## Crystals of four elements with a prescribed formation energy

Search among 9 crystals of four elements for a formation energy of -1.44 eV/atom, within 0.07 eV/atom. Each candidate is calculated separately with PBEsol, using SIESTA.

For each candidate, the mean nearest-neighbour distance is already available from previous calculations:

<table>
<tr><th>candidate</th><th>structure</th><th>mean nearest-neighbour distance (Å)</th></tr>
<tr><td>Sc2AlInN4</td><td>Pmmm</td><td>2.16</td></tr>
<tr><td>Sr2SnPbO6</td><td>Fm-3m</td><td>2.23</td></tr>
<tr><td>BaCaNb2O6</td><td>P4/mmm</td><td>2.17</td></tr>
<tr><td>MgZn2HgO4</td><td>P3m1</td><td>1.99</td></tr>
<tr><td>HfNi2PtSi4</td><td>Pm</td><td>2.36</td></tr>
<tr><td>ZnCdHg4Te6</td><td>C2</td><td>2.74</td></tr>
<tr><td>CaZn2SbN</td><td>Pmmm</td><td>2.33</td></tr>
<tr><td>Sr2Au2SiGe</td><td>Pmm2</td><td>2.77</td></tr>
<tr><td>In6Co2CuAu3</td><td>P2/m</td><td>2.72</td></tr>
</table>

The choice is guided by earlier results for crystals of four elements: in these, a larger mean nearest-neighbour distance mostly comes with a higher formation energy.

In6Co2CuAu3 is calculated first and gives 0.02 eV/atom.

The value is above the target. The next candidate, CaZn2SbN, has a smaller mean nearest-neighbour distance of 2.33 Å and yields -0.37 eV/atom.

Since the value exceeds the target, we move to a smaller mean nearest-neighbour distance and take MgZn2HgO4, whose mean nearest-neighbour distance is 1.99 Å. The result is -1.61 eV/atom.

Too low. Next is a crystal with a larger mean nearest-neighbour distance, namely Sc2AlInN4 (2.16 Å), which gives -1.48 eV/atom.

The result is within the tolerance, so this is the crystal that was looked for.